### On the pressure required for a given change in volume per atom of GaAlAs2 (P3m1)

The question considered here is which pressure gives GaAlAs2 (P3m1) a change in volume per atom of −0.804 %, to within 0.100 %. It is answered with PBE calculations carried out in GPAW. The set of settings at which calculations were possible is limited to 0.5, 1, 1.5 and 2 GPa.

A first run is made at 1 GPa, giving −1.475 %. Being too low, the first value calls for a second run, since the appropriate direction cannot be inferred from one result. At 1.5 GPa, the value is −2.170 %. A linear estimate from the last two runs places the target near 0.52 GPa. The closest setting that can be used is 0.5 GPa, and there the value is −0.753 %. The target is thus reached within the tolerance, and the search ends here.